For BP (zinc blende), we look for the pressure that brings the band gap to 1.935 eV, within 0.007 eV. Each setting is calculated with HSE06@PBE, using GPAW. These values rest on structures relaxed earlier with PBEsol. Possible runs are restricted to the settings 0, 5, 10 and 20 GPa.

We start at 20 GPa and obtain 1.821 eV. First run: extreme setting, value too low. Only the settings on one side remain, so 5 GPa comes next. Result: 1.930 eV. The result falls within the tolerance. No further runs are needed.